Among 17 crystals that contain magnesium, the search is for a crystal with a bulk modulus of 169 GPa, within 5 GPa, and the candidates are taken one by one and calculated with PET-OMAD-S using UPET.

Earlier calculations have already provided the volume per atom for every candidate, and these values are collected below.

| candidate | structure | volume per atom (Å³) |
|---|---|---|
| Mg2Zn2Te3S | Cm | 27.83 |
| Mg2AlAgSe4 | I-42m | 25.10 |
| Mg2ZnTe3 | I-4m2 | 31.48 |
| Mg3CdTeS3 | P3m1 | 25.48 |
| Sr2Mg5Pt5 | Amm2 | 19.91 |
| MgZn3O4 | Pm-3m | 9.63 |
| LuMg6Hf | P-6m2 | 22.26 |
| Mg5ZnTe6 | P31m | 32.43 |
| MgAl2GeC | P3m1 | 15.32 |
| MgO | Pm-3n | 14.60 |
| MgTiAlInN4 | P3m1 | 12.01 |
| Mg3CdTe2Se2 | Pm | 30.01 |
| MgCd | Pmma | 20.48 |
| Mg2TiGeSe6 | R3 | 22.05 |
| Mg2HgTe2Se | I-4m2 | 31.20 |
| MgAgSn | half-Heusler | 22.30 |
| Mg14SiGeN12 | I222 | 11.57 |

Earlier results for crystals that contain magnesium show that those with a larger volume per atom mostly have a lower bulk modulus, and this trend guides the choice of candidates.

1. The first crystal calculated is Mg2HgTe2Se, which gives 39 GPa.
2. Because the value is below the target, MgZn3O4 is tried next, since its volume per atom of 9.63 Å³ is smaller. It returns 173 GPa.

The search therefore ends with this crystal, which matches the target of 169 GPa after two runs.